Biaxial strain in the (100) plane needed for a target volume per atom in Si5GeN8 (I-4)

At which biaxial strain in the (100) plane does the volume per atom of Si5GeN8 (I-4) reach 10.03 Å³, within 0.03 Å³? Calculations with r2SCAN in the unnamed plane-wave code answer this. The data set covers 0, +1.5, +3 and +4.5 % and no other settings.

First run: at 0 %, 9.82 Å³. The current value is too low. The next setting is +1.5 %, because stretching a crystal usually gives it more volume. The result is 9.97 Å³. The last step went the right way but not far enough. The next run is at +3 %, further on. It gives 10.12 Å³. No setting meets the target. +1.5 % and +3 % are neighbours, and the target of 10.03 Å³ lies between their results. Neither result is within the tolerance. The closest is +1.5 %, with 9.97 Å³. A straight line between the two results reaches 10.03 Å³ at about +2.1 %.